A step-by-step screen of crystals of space group R3m for a wanted maximum zone-centre phonon frequency without LO shift

Our question is which of 14 crystals of space group R3m has a maximum zone-centre phonon frequency without LO shift of 264.07 cm⁻¹, allowing a tolerance of 20.00 cm⁻¹. We calculate the maximum zone-centre phonon frequency without LO shift with PET-MAD-S 1.6+D3(BJ) in UPET 0.3.1, one candidate after another.

Earlier calculations have already provided the mean nearest-neighbour distance for every candidate, as shown in the table below.

| candidate | mean nearest-neighbour distance (Å) |
|---|---|
| Y2Sc3Al2N7 | 2.215 |
| Hg5Se2S3 | 2.586 |
| Mg7Se3S4 | 2.470 |
| GaIn4N5 | 2.086 |
| ZnInAsSe | 2.482 |
| LiGaTeS | 2.352 |
| Mg5Se2S3 | 2.468 |
| MoTeS | 2.518 |
| ZnAlGaO4 | 1.919 |
| BiPTe2Se | 2.857 |
| In2AsP | 2.566 |
| CdZnS2 | 2.373 |
| Al3GaSbAs3 | 2.470 |
| Zn4Te3Se | 2.556 |

Earlier work on crystals of space group R3m shows a trend that helps here, since a larger mean nearest-neighbour distance tends to come with a lower maximum zone-centre phonon frequency without LO shift. Following this trend, we can pick the next candidate more sensibly.

For Y2Sc3Al2N7, the first candidate, the result is 712.96 cm⁻¹. Since the result is too high, the next candidate should have a larger mean nearest-neighbour distance. Hg5Se2S3, at 2.586 Å, gives 274.82 cm⁻¹. With this result we have found the crystal we were after, and no further calculations are needed. In total, the search for 264.07 cm⁻¹ took two runs.